Finding the right biaxial strain in the (001) plane for the volume per atom of LiInTeO (Pmm2)

The goal is to find the biaxial strain in the (001) plane at which the volume per atom of LiInTeO (Pmm2) comes to 21.91 Å³, give or take 0.01 Å³. The tool for this is PBE, run in VASP. Runs were possible at a fixed set of values, namely -2.25, -1.5, -0.75 and 0 %.

A first run at 0 % returns 22.04 Å³. A known effect guides the next step: stretching a crystal usually gives it more volume. The value so far is too high. So the search moves to -1.5 %. That run gives 21.96 Å³. A straight line through the last two runs reaches the target at about -2.44 %. The nearest available setting is -2.25 %, which gives 21.91 Å³. The value falls within the tolerance. With three runs, the search is complete.